**InSb (zinc blende): finding the strain along [111] under uniaxial stress that gives a wanted volume per atom**

The question is which strain along [111] under uniaxial stress gives InSb (zinc blende) a volume per atom of 35.117 Å³, within 0.040 Å³. It was answered by calculations with r2SCAN in the unnamed code. Calculations are available only at the following settings: -1.2, 0, +1.2 and +2.4 %.

Starting from 0 %, the first result is 35.205 Å³. The value so far is too high. Since stretching a crystal usually gives it more volume, the next setting to try is -1.2 %, which gives 35.008 Å³. Here the available settings are simply too coarse. The target of 35.117 Å³ falls between neighbouring settings -1.2 % and 0 %, and neither result is within the tolerance. Interpolating in a straight line gives about -0.5 %. The closest actual result is 35.205 Å³, for 0 %.